Tuning the density of Ti3NbO8 (P2/m) through the biaxial strain in the (100) plane

For Ti3NbO8 (P2/m), we look for the biaxial strain in the (100) plane that brings the density to 4.662 g/cm³, allowing a deviation of 0.010 g/cm³, and we do so by running PBE calculations in VASP. In answering this, we are restricted to the settings at which a run can be made, namely -3, -1.5, 0, +1.5 and +3 %.

The first run, at +3 %, gives 4.471 g/cm³.

We know that stretching a crystal usually lowers its density. With the current value too low, this points us toward +1.5 %, and the run there gives 4.524 g/cm³.

The straight line through the two most recent runs crosses the target at about -2.4 %. Taking the closest available setting, -3 %, we find 4.700 g/cm³.

Fitting a straight line to the last two points, we expect the target at about -2.0 %, so the next run is at -1.5 %, the nearest available setting. It yields 4.634 g/cm³.

The target of 4.662 g/cm³ falls between the results for -3 % and -1.5 %, two adjacent settings, and neither is close enough to count. We therefore report the closer one, -1.5 %, with 4.634 g/cm³, and note that a linear estimate puts the target at about -2.1 %.

The table below collects all of the runs just described, listed in the order in which they were carried out.

| strain (%) | density (g/cm³) |
|---|---|
| 3 | 4.471 |
| 1.5 | 4.524 |
| -3 | 4.700 |
| -1.5 | 4.634 |